## Formation energy across crystals that contain lead

The question is which of 8 crystals that contain lead has a formation energy of -0.883 eV/atom, within 0.040 eV/atom. I calculated the formation energy for one candidate at a time, with PBEsol in the unnamed plane-wave code.

From earlier calculations we have the mean nearest-neighbour distance for each candidate:

| candidate | mean nearest-neighbour distance (Å) |
|---|---|
| In2SnPb (I-42d) | 3.02 |
| NiPbO2 (Cmcm) | 2.00 |
| ZnPdRuPb (P4mm) | 2.70 |
| ZnCoPb2Se4 (P4/mmm) | 2.48 |
| SnPbSO2 (I4mm) | 2.35 |
| Cd2PbSe3 (P3m1) | 2.68 |
| HfTiPb2N4 (Cm) | 2.03 |
| Ge9Pb (C2) | 2.66 |

For crystals that contain lead, earlier results link the two properties. Those with a larger mean nearest-neighbour distance mostly have a higher formation energy. I picked candidates on that basis. HfTiPb2N4 came first. Its formation energy is -0.687 eV/atom. The result is above the target. I moved to a crystal with a smaller mean nearest-neighbour distance, NiPbO2 with 2.00 Å. It comes out at -0.876 eV/atom. That settles it, after two runs in total.